## Strain along [010] under uniaxial stress needed to reach a target volume per atom in Ba4Nb2AlFeO12 (Amm2)

For Ba4Nb2AlFeO12 (Amm2), the question is which strain along [010] under uniaxial stress gives a volume per atom of 13.59 Å³, within 0.01 Å³. Calculations with PBE, run in GPAW, are used to answer it. The runs were limited to 0, +1.5, +3 and +4.5 %, and any answer has to be chosen from among these settings.

At +1.5 %, the starting point, the result is 13.64 Å³.

The value so far is too high. Since stretching a crystal usually gives it more volume, the next setting to try is 0 %, which gives 13.57 Å³. Here the target falls in a gap. The results for the neighbouring settings 0 % and +1.5 % lie on either side of 13.59 Å³, and neither is within the tolerance. The nearest is 0 %, which gives 13.57 Å³. A linear estimate between the two places the target at roughly +0.4 %.